# Which of the crystals that contain molybdenum has the required volume per atom?

Here we search 10 crystals that contain molybdenum for a volume per atom of 10.37 Å³, allowing 0.30 Å³ either way. Every calculation is a PBEsol run in VASP 6.6.1, made for one candidate before moving on.

Each candidate's mean atomic mass is available in advance, and the values are set out below.

```
candidate      structure  mean atomic mass (u)
CuIrMo2             Pmm2                   112
CrMo2CN2            Imm2                    47
Y2MoN2O2           P-6m2                    48
InMo4S8            F-43m                    58
IrMoSi      half-Heusler                   105
Zr2TiMo2N5          R-3m                    49
RhIr2Mo             P3m1                   146
Mo2AsP              Pmm2                    74
Ni4WMo3O16            C2                    40
Li12WMoN8          P-4m2                    22
```

In earlier results for crystals that contain molybdenum, those with a higher mean atomic mass have mostly had a larger volume per atom, so we choose candidates with this in mind.

The first candidate is IrMoSi, whose volume per atom comes out at 16.30 Å³. The result is above the target. The next candidate should have a lower mean atomic mass, and Li12WMoN8, at 22 u, gives 9.74 Å³. Drawing a straight line through the two most recent results, we expect the target near a mean atomic mass of 30 u. The closest remaining candidate is Ni4WMo3O16, at 40 u, which yields 10.28 Å³. With this result we have found the crystal sought, and the search ends.